Minimum optical phonon frequency across crystals of space group Fmmm that contain silicon: search for a target value

We search 9 crystals of space group Fmmm that contain silicon for a minimum optical phonon frequency of 134 cm⁻¹, within 2 cm⁻¹, running PET-OMAD-S in UPET on a single candidate at each step. We already know the mean atomic mass of each candidate. The values follow.

| candidate | mean atomic mass (u) |
|---|---|
| HfTaSi | 129 |
| ZrTaSi | 100 |
| NbW2Mo2Si10 | 62 |
| TaNbSi | 101 |
| W2MoSi6 | 70 |
| VW2Si6 | 65 |
| Pt6Si2Ge | 144 |
| TiMoSi | 57 |
| TaMoSi | 102 |

Earlier results for crystals of space group Fmmm that contain silicon show that those with a higher mean atomic mass mostly have a lower minimum optical phonon frequency. This guides the choice of the next candidate.

A calculation on HfTaSi opens the search and returns 103 cm⁻¹.

Since the value is too low, the next choice is ZrTaSi, with a lower mean atomic mass of 100 u. The calculation returns 105 cm⁻¹.

The result lies below the target. We move to a lower mean atomic mass and take W2MoSi6 (70 u), which yields 140 cm⁻¹.

This concludes the search with no crystal found. The data collected so far, together with the rule that steers the search, require mean atomic mass between 70 u and 100 u for a crystal at 134 cm⁻¹. None of the remaining candidates meets this condition. The closest case is that of W2MoSi6, at 140 cm⁻¹, and the search stops after three runs.